# Screening of crystals that contain arsenic for a given minimum direct gap

This section searches 15 crystals that contain arsenic for a minimum direct gap of 4.07 eV ± 0.08 eV. Calculations use PBE+D3 in CP2K, one candidate at a time.

Mean atomic mass of the candidates, known in advance:

\begin{tabular}{lr}
\hline
candidate & mean atomic mass (u) \\
\hline
Al4SbAs3 (P3m1) & 56.8 \\
AsPF10 (P-1) & 24.7 \\
MgCdAs2O7 (C2) & 36.2 \\
Al2In3As4P (R3m) & 72.9 \\
AlGa2As2P (I-4m2) & 57.9 \\
GaBAs2 (R3m) & 57.6 \\
Al2GaAs2P (I-4m2) & 50.8 \\
Al2AsP (R3m) & 40.0 \\
Ag2PbAsI (P3m1) & 125.0 \\
AlGa3AsP3 (Cm) & 50.5 \\
AlGa2SbAs2 (I-4m2) & 73.0 \\
Ga2AsP (P-4m2) & 61.3 \\
Ga3AsP2 (P3m1) & 57.7 \\
Ga4AsP3 (Amm2) & 55.8 \\
K4CdAs2 (R-3m) & 59.8 \\
\hline
\end{tabular}

For crystals that contain arsenic, earlier results indicate that the minimum direct gap is mostly smaller where the mean atomic mass is higher. Candidates are selected accordingly.

First calculated: AlGa2As2P, with a minimum direct gap of 1.16 eV. Since the value is below the target, AsPF10 is chosen for its lower mean atomic mass (24.7 u). Result: 4.10 eV. This crystal fits the search, which ends after two runs.